For AlCo (CsCl type), the biaxial strain in the (001) plane is adjusted until the calculated density lies within 0.010 g/cm³ of 6.377 g/cm³. All runs use PBEsol in CP2K. Calculations are available only at the following settings: -2, -1, 0, +1 and +2 %.

Run 1: at 0 %, result 6.290 g/cm³.

Present result: too low. Relevant relation: stretching a crystal usually lowers its density. Next setting: -1 %. Result at -1 %: 6.357 g/cm³.

The change was in the correct direction but too small. Continuing to -2 % gives 6.411 g/cm³.

The target 6.377 g/cm³ is bracketed by the results for the adjacent settings -2 % and -1 %, and neither result is within the tolerance. Of the two, -1 % comes closer, at 6.357 g/cm³. Interpolating linearly, the target would be reached near -1.4 %.